The question to be answered is which of 10 crystals that contain thallium has an effective electron mass of 0.482 mₑ, within 0.008 mₑ. The effective electron mass is calculated for one candidate at a time with r2SCAN in the unnamed plane-wave code.

The following values of the band gap are available from earlier calculations.

| candidate | band gap (eV) |
|---|---|
| Tl3AsSe3 (R3m) | 1.013 |
| CsTlCl3 (Fm-3m) | 1.248 |
| ScZnTlO4 (R3m) | 1.335 |
| TlPbI3 (Cmcm) | 2.525 |
| Tl2ICl (P4/mmm) | 2.106 |
| CsTlSnCl6 (F-43m) | 3.078 |
| TlBiO3 (Pbcm) | 0.484 |
| K2TlBi3S6 (C2/m) | 1.392 |
| Tl2SnCl6 (Fm-3m) | 2.949 |
| LiTl2SbI6 (Fm-3m) | 1.986 |

Earlier results for crystals that contain thallium show that those with a larger band gap mostly have a larger effective electron mass. This is used to guide the choice of the next candidate. The search is begun with TlPbI3, for which 0.373 mₑ is obtained. The value lies below the target. A candidate with a larger band gap is therefore needed, and CsTlSnCl6, with 3.078 eV, is calculated, giving 0.549 mₑ. The linear estimate from the last two results is a band gap of about 2.867 eV. Since Tl2SnCl6, at 2.949 eV, is the closest candidate remaining, it is calculated next, giving 0.482 mₑ. The crystal sought has thus been found, after three runs.